Using VASP and PBEsol, the density of 13 crystals of two elements is calculated candidate by candidate until one reaches 11.55 g/cm³ within 0.40 g/cm³.

For every candidate, the mean atomic mass is known in advance:

| candidate | structure | mean atomic mass (u) |
|---|---|---|
| TaGe2 | P6_222 | 109 |
| TaNb | P4/nmm | 137 |
| GaSb | Pa-3 | 96 |
| HgF2 | fluorite | 80 |
| BaO2 | Pa-3 | 56 |
| In6Sn | C2/m | 115 |
| TaPd3 | Cu3Au type | 125 |
| NbPt | Pmma | 144 |
| AuSn | CsCl type | 158 |
| K3Li | Fm-3m | 31 |
| Co3Ru | R-3m | 69 |
| SrAg5 | P6/mmm | 104 |
| Ni6Pt | C2/m | 78 |

Earlier results for crystals of two elements show that those with a higher mean atomic mass mostly have a higher density. This guides the choice of the next candidate.

1. The first candidate is NbPt, whose density comes out as 15.07 g/cm³.
2. To bring the value down, TaGe2 is calculated (mean atomic mass 109 u, lower): 11.41 g/cm³.

The search ends with TaGe2 at 11.41 g/cm³, after two runs.